Finding the biaxial strain in the (001) plane that gives Cd3Hg2Te3Se2 (R3m) the wanted volume per atom

We want the biaxial strain in the (001) plane at which Cd3Hg2Te3Se2 (R3m) has a volume per atom of 31.677 Å³, within 0.050 Å³. The calculations for this are done with Stillinger-Weber in LAMMPS. The available settings are -0.8, 0, +0.8 and +1.6 %, and runs can only be done at these values.

Our first run is at +1.6 %. It gives 31.986 Å³. So far the value is too high. Here some physics helps: stretching a crystal usually gives it more volume. Following that, we try 0 % and get 31.372 Å³. The linear estimate from the last two runs is about +0.79 %. The closest setting we can use is +0.8 %, which gives 31.680 Å³. This result is within the tolerance, and we are done after three runs.